For GaIn3P4 (P-4m2), the strain normal to the plane is to be brought to -0.9 %, within 0.2 %, by choosing the biaxial strain in the (001) plane. Calculations with PBE+D3 in GPAW at different settings settle the question. Here the available settings are -1.6, -0.8, +0.8 and +1.6 %, and results exist for no others.

A first calculation at -1.6 % yields 1.7 %. The result up to now is too high. It is known that a crystal that is stretched in a plane usually gets thinner across it, so the setting should be changed in that sense, and we therefore try -0.8 %, obtaining 0.8 %. A straight line through the last two runs reaches the target at about +0.71 %. The nearest available setting is +0.8 %, which gives -0.9 %. This meets the target of -0.9 % within the tolerance, which ends the search.